Among 10 crystals that contain aluminium, we seek one with a formation energy of −0.25 eV/atom to within 0.03 eV/atom, calculating the formation energy with PBE in Quantum ESPRESSO 7.5 for one candidate at a time. For each candidate, the mean nearest-neighbour distance is already available from earlier calculations and is reported below.

| candidate | structure | mean nearest-neighbour distance (Å) |
|---|---|---|
| ScAl2GaN4 | Pm | 1.933 |
| SrCaAl7Ge | P4mm | 2.763 |
| Ti4Al7Rh | Pmmm | 2.755 |
| Al2Mo | antifluorite | 2.636 |
| Al2CuRh | Heusler | 2.598 |
| AlGa3InN5 | Imm2 | 1.978 |
| AlGa | R-3m | 2.883 |
| Al7Pt3WMo | P312 | 2.692 |
| Al3Ni2 | P-3m1 | 2.446 |
| Al2NiPt | Pmn2_1 | 2.510 |

Previous results for crystals that contain aluminium reveal a positive correlation: those with a larger mean nearest-neighbour distance mostly exhibit a higher formation energy. This informs the order of evaluation. The initial calculation, for Al2CuRh, returns a formation energy of −0.62 eV/atom. The result is below the target, so AlGa, with a larger mean nearest-neighbour distance of 2.883 Å, is calculated next and gives 0.04 eV/atom. A linear estimate based on the two latest results gives a mean nearest-neighbour distance of about 2.758 Å. The closest remaining crystal, Ti4Al7Rh (2.755 Å), yields −0.49 eV/atom. A linear estimate from the last two results suggests that the target corresponds to a mean nearest-neighbour distance near 2.813 Å. The nearest remaining candidate is SrCaAl7Ge, with 2.763 Å, which yields −0.23 eV/atom. Agreement with −0.25 eV/atom is achieved within the tolerance, identifying this crystal as the one sought.